### Search over share of Sn replaced by Si for a target volume per atom in HfSn3O8 (Pmmm)

The search described below seeks the share of Sn replaced by Si at which HfSn3O8 (Pmmm) has a volume per atom of 12.304 Å³, within 0.200 Å³, with every run done with PBEsol in VASP. Runs are available at 0, 33.3, 66.7 and 100 % and at no other settings, which means the setting in question can only be one of these.

The initial run is made at 100 % and gives 9.105 Å³. With the first run placed at an extreme setting and its result too low, the remaining choices all lay on one side of it. The search therefore continued with 33.3 %, and the result there was 11.252 Å³. Drawing a straight line through the two most recent points puts the target at roughly 1 %, and the run at 0 %, the nearest available setting, yields 12.263 Å³. Since the value is within the tolerance, the search ends at this run, having used three runs in total.

For reference, the runs discussed so far are listed below in chronological order.

```
share replaced (%)  volume per atom (Å³)
100                                9.105
33.3                              11.252
0                                 12.263
```